This search looks for the pressure at which Ca2NbSnO6 (I4/m) has a lattice parameter c of 8.025 Å, within 0.004 Å. Each run uses PET-MAD-S 1.6 in UPET. Runs are available only at 0, 2.5, 5 and 7.5 GPa.

The first run, at 0 GPa, gives 8.073 Å. So far the result is too high. Because pressure usually shortens the lattice parameters, the search moved to 5 GPa. That run gave 8.024 Å. The search finished after two runs. The last result is within the tolerance.